The question is which of 11 crystals that contain copper has a maximum zone-centre phonon frequency without LO shift of 306.24 cm⁻¹, within 10.00 cm⁻¹. We calculate the maximum zone-centre phonon frequency without LO shift with PBEsol in the unnamed code, one candidate at a time. We start from the mean nearest-neighbour distance of each candidate, which earlier calculations provide:

| candidate | mean nearest-neighbour distance (Å) |
|---|---|
| Cu2AgPt (I4/mmm) | 2.62 |
| Zn2AlCu5 (I4/mmm) | 2.55 |
| Cu2HgSnTeSeS2 (Cm) | 2.40 |
| TiCu (P3m1) | 2.60 |
| HfCu2Si2 (I4/mmm) | 2.40 |
| CdCuP (P6_3/mmc) | 2.48 |
| CsRbCuBr4 (I-4m2) | 2.72 |
| AlCuO2 (R3m) | 1.82 |
| ThCu2Pb2 (P4/nmm) | 2.73 |
| CuAu2Sn3 (R-3c) | 2.68 |
| Al2CuRu3 (P-3m1) | 2.54 |

Within crystals that contain copper, earlier results link a larger mean nearest-neighbour distance to a lower maximum zone-centre phonon frequency without LO shift in most cases. This relation shapes the choice of candidates. We started with ThCu2Pb2, which gives 219.31 cm⁻¹. The result is below the target, which points to a crystal with a smaller mean nearest-neighbour distance. Next is TiCu (2.60 Å), giving 243.86 cm⁻¹. The target lies higher, so we went to a crystal with a smaller mean nearest-neighbour distance: CdCuP, at 2.48 Å, which gives 306.21 cm⁻¹. That matches the target of 306.24 cm⁻¹ within the tolerance, and the search ends after three runs.